Among 13 crystals that contain sodium, we are looking for a band gap of 6.16 eV, within 0.20 eV, calculating one candidate after another with PBE in CP2K. The table below collects the volume per atom of each candidate, taken from earlier calculations.

```
candidate           volume per atom (Å³)
NaLiGe4N6 (Cm)                     12.11
NaLuPd6O8 (Pm-3)                   12.30
NaInSe (P4/mmm)                    32.04
NaNbO3 (R-3)                       13.48
NaLi2F3 (Immm)                     10.20
NaGaBiI (P6_3mc)                   45.65
NaCoO2 (R-3m)                       9.77
NaLiO (Pnma)                       10.49
Na3Li2F5 (I4/mmm)                  11.55
Na2Li2SO (R-3m)                    16.75
NaLaSi4 (Pmmm)                     21.62
NaLiTa2Ge2O10 (C2)                 12.87
Na8S3O (Pm-3m)                     21.24
```

We lean on earlier results for crystals that contain sodium, in which a larger volume per atom mostly goes together with a smaller band gap.

The search opens with NaLuPd6O8. Its band gap is 0.00 eV.

Since we fell short, the next candidate is NaLi2F3, whose volume per atom is smaller at 10.20 Å³. It comes out at 7.19 eV.

The value is too high, so we went for Na3Li2F5, which has a larger volume per atom of 11.55 Å³. It gives 6.20 eV.

That matches the target of 6.16 eV, so this crystal is our answer and the search is done.